The mean nearest-neighbour distance of SnSeS (single layer) should come to 2.656 Å, within 0.002 Å. I searched for the biaxial strain in its plane that does this, using r2SCAN in GPAW. We can only run it at -1.2, 0, +1.2 and +2.4 %.

First I tried 0 %. The result was 2.631 Å. So far the value is too low. Since stretching a crystal usually moves its atoms apart, the next setting should be +2.4 %. It gives 2.657 Å. This lies within the tolerance of the target. The search took two runs.